For RhIrO4 (Cmmm), the aim was to find the biaxial strain in the (100) plane at which the in-plane stress reaches -6.55 GPa, to within 1.00 GPa. The calculations were made with PET-MAD-S 1.6 in UPET. Only the settings -2, -1, +1 and +2 % can be run, and no values in between.

At +1 %, the first calculation gave 5.69 GPa.

With the result too high, I relied on the fact that more stretching needs more tensile stress. That points towards -2 %, which gave -13.64 GPa.

The last two runs, joined by a straight line, suggest about -0.9 %. At -1 %, the nearest setting available, the result was -6.43 GPa.

With this result the target is met within the tolerance, after three runs.